# CdTiO3 (R-3): setting the minimum direct gap by pressure

The question is which pressure brings the minimum direct gap of CdTiO3 (R-3) to 3.680 eV, within 0.006 eV. Calculations with r2SCAN in GPAW answer it. The available settings are 0, 2, 4, 6 and 8 GPa. No others can be run.

The search starts at 6 GPa. The result is 3.654 eV. Too low. A probe at 2 GPa is needed to find the direction. It yields 3.598 eV.

A straight line through the last two runs reaches the target near 7.9 GPa. The nearest available setting is 8 GPa. It gives 3.680 eV. The result lies within the tolerance. No further runs are needed.